I looked for the biaxial strain in the (0001) plane that brings the density of AlGa2Sb2P (P3m1) to 4.556 g/cm³, within 0.008 g/cm³, using PBEsol in VASP 6.6.1. The calculations can only be done at 0, +0.75, +1.5 and +2.25 %. Any answer has to come from that set.

Starting at 0 %, the result is 4.707 g/cm³. The value so far is too high. Since stretching a crystal usually lowers its density, the next setting to try is +1.5 %, which gave 4.603 g/cm³. A straight-line fit to the last two runs points to about +2.18 %. The nearest setting is +2.25 %, with a result of 4.553 g/cm³. Good enough, as it's inside the tolerance, and the search ends there.